# Setting the transverse strain of Mn3Ge (Pm-3n) with the strain along [001] under uniaxial stress: a worked example

Which strain along [001] under uniaxial stress gives Mn3Ge (Pm-3n) a transverse strain of 0.7 %? We accept any result within 0.1 %. To find out, we run PBEsol calculations in VASP. Keep in mind that only a few settings are available. They are -2, -1, +1 and +2 %.

First we try -1 %. We obtain 0.3 %.

The current value is too low. Here the physics helps, since a crystal that is stretched in one direction usually shrinks across it. The next setting is therefore -2 %. It gives 0.7 %. This is within the tolerance. So the search stops here.